The task is to find the strain along [110] under uniaxial stress at which W (bcc) has a mean nearest-neighbour distance of 2.7262 Å, within 0.0010 Å. Calculations with TM, run in VASP, provide the answer. The available runs cover -1.5, -1, -0.5 and 0 % and nothing in between.

At 0 %, the first calculation yields 2.7425 Å.
It is known that stretching a crystal usually moves its atoms apart. With the current value too high, the search moves to -1 % and obtains 2.7268 Å.
The value meets the target of 2.7262 Å within the tolerance. The search is complete after two runs.